The aim is to find which of 10 crystals that contain lead has a minimum direct gap of 1.5 eV, within 0.1 eV. The minimum direct gap is calculated with r2SCAN in VASP, one candidate at a time. Before these calculations, the structures had been relaxed with PBEsol. Each candidate's mean atomic mass is known beforehand and appears in the following table.

| candidate | structure | mean atomic mass (u) |
|---|---|---|
| SnPb2TeSe2 | Imm2 | 136.44 |
| HfSn2Pb3O9 | Cmmm | 78.77 |
| SrHf2PbS6 | Amm2 | 84.42 |
| Pb4Te2SeS | R3m | 149.38 |
| Mg4PbTe4Se | R3m | 89.38 |
| BaTi2PbO6 | Pmm2 | 53.63 |
| MgPbTeSe | R3m | 109.52 |
| Ba2TiPbO6 | P4mm | 62.57 |
| HfTiPb2O6 | R3m | 73.68 |
| NbTlPb2O6 | Amm2 | 80.77 |

Earlier results for crystals that contain lead show that those with a higher mean atomic mass mostly have a smaller minimum direct gap. This guides the choice of candidates.

1. For the first candidate, SnPb2TeSe2, the calculated minimum direct gap is 0.2 eV.
2. The value falls short of the target. The next choice is Mg4PbTe4Se, which has a lower mean atomic mass of 89.38 u, and the calculation gives 1.9 eV.
3. A linear estimate from the last two results suggests a mean atomic mass of roughly 100.45 u. The closest remaining candidate is MgPbTeSe (109.52 u), which yields 1.4 eV.

This crystal meets the target of 1.5 eV within the tolerance, and the search ends after three runs.